At which biaxial strain in the (010) plane does SrZr2PbO6 (Pmm2) have an in-plane stress of 1.9 GPa? Tolerance 0.4 GPa. Runs use PBE in GPAW 26.7.0. The available settings are -1.6, -0.8, +0.8 and +1.6 %. Nothing in between can be run.

Started at -0.8 %. Result: -2.0 GPa. Value too low at this point. More stretching needs more tensile stress, so we try +0.8 % next. The run gives 1.7 GPa. This is within the tolerance of the target. The search ends.